Using PET-OMat-S in UPET, I calculate the elastic constant C33 of 15 crystals of three elements one at a time until one reaches 861.83 GPa within 9.00 GPa.

For each candidate, the volume per atom from earlier calculations is:

```
candidate           volume per atom (Å³)
MgSnN2 (P-4m2)                     14.32
Cr4MoN5 (P-6m2)                     8.53
In5As2P3 (I-4m2)                   27.70
TiTaW (P3m1)                       17.41
ZrGeN2 (R-3m)                      13.22
AlCu2Pt (R3m)                      13.36
Al5Ni3Cu2 (P4/mmm)                 12.46
MnFe3Co2 (P4/mmm)                  11.35
Mg3Se2S (I-4m2)                    25.62
ZnHgSe2 (P-4m2)                    27.04
CuAgIr (P3m1)                      14.63
Mg4CBr4 (I4/mmm)                   20.24
LiYGe (P6_3mc)                     20.10
Co2Ni2Ag (R-3m)                    12.32
GaInSb2 (P4/mmm)                   26.72
```

Earlier results for crystals of three elements show that those with a larger volume per atom mostly have a smaller value of elastic constant C33. I use this to choose the next candidate. The search begins with CuAgIr. Its elastic constant C33 is 262.71 GPa. That is too low, so I take a crystal with a smaller volume per atom next: Cr4MoN5, whose volume per atom is 8.53 Å³. It gives 856.76 GPa. The result lies within the tolerance, so this crystal is the one sought.